# Selecting from crystals of three elements by minimum direct gap

Goal: among 14 crystals of three elements, a crystal with a minimum direct gap of 3.1 eV (within 0.2 eV). Each candidate was run singly with MS2 in VASP 6.6.1. Before these runs, the structures had been relaxed using LDA.

Before the runs, the mean atomic mass of all candidates was available, as follows.

\begin{tabular}{lrr}
\hline
candidate & structure & mean atomic mass (u) \\
\hline
BaCaH4 & P-6m2 & 30 \\
ZrTiO4 & I-4m2 & 34 \\
Hf3TiO8 & P-4m2 & 59 \\
ZrHf3O8 & P-4m2 & 63 \\
GaInP2 & P3m1 & 62 \\
Hf3SnO8 & P-4m2 & 65 \\
TiGeO4 & P2\_1 & 31 \\
SiGeO4 & P2\_1 & 27 \\
Si2GeN4 & Pm & 26 \\
Pb2TeSe & R-3m & 155 \\
GaInAs2 & P3m1 & 84 \\
Ga5Sb2As3 & I-4m2 & 82 \\
ZrHfO4 & P-4m2 & 56 \\
ZrSiO4 & P-4m2 & 31 \\
\hline
\end{tabular}

Among crystals of three elements, a higher mean atomic mass had mostly gone with a smaller minimum direct gap in earlier results. The search was steered by this.

The search began with SiGeO4. Result: 4.5 eV. Too high, so a crystal with a higher mean atomic mass was taken next: ZrHfO4 (mean atomic mass 56 u). It gave 4.7 eV. ZrHfO4 went the wrong way, against the rule of thumb. The mean atomic mass evidently did not decide the result alone. Continued. To bring the value down toward the target, a higher mean atomic mass was tried: GaInAs2, at 84 u, which gave 0.2 eV. A linear estimate gave a mean atomic mass of about 66 u for the target. Among the remaining crystals, Hf3SnO8 (65 u) came nearest. It gave 3.2 eV. The value fell within the tolerance, so the search ended with this crystal.